**A crystal with the wanted density among crystals that contain titanium**

Target: a density of 4.45 g/cm³, within 0.20 g/cm³, for one of 8 crystals that contain titanium. Calculations are done one at a time with MACE-MPA-0 in MACE.

Listed below is the mean atomic mass of every candidate, known in advance.

```
candidate     structure  mean atomic mass (u)
Ti3Zn        Cu3Au type                  52.2
TiCu2            P6/mmm                  58.3
TiSnO4             Pmma                  38.4
HfTiPb2O6          Pmm2                  73.7
Ti3Co3SiGe2       P-62c                  54.9
Ti3Ni3Si2B        P-62m                  43.0
Hf4Ti4CN7          Amm2                  63.5
TiBe          CsCl type                  28.4
```

For crystals that contain titanium, earlier results link a higher mean atomic mass with a higher density in most cases. Candidates are picked with this in mind.

First candidate: Hf4Ti4CN7, with a density of 9.74 g/cm³. To bring the value down, TiSnO4 is chosen (mean atomic mass 38.4 u, lower). Result: 2.33 g/cm³. Drawing a straight line through the two latest points gives a mean atomic mass of roughly 45.6 u. Ti3Ni3Si2B, with 43.0 u, is nearest and yields 5.79 g/cm³. After three runs, still no crystal found. Target: 4.45 g/cm³. Going by the results and the search rule, the mean atomic mass of the wanted crystal should lie between 38.4 u and 43.0 u. None of the remaining candidates lies there. The nearest result was that of Ti3Ni3Si2B, 5.79 g/cm³.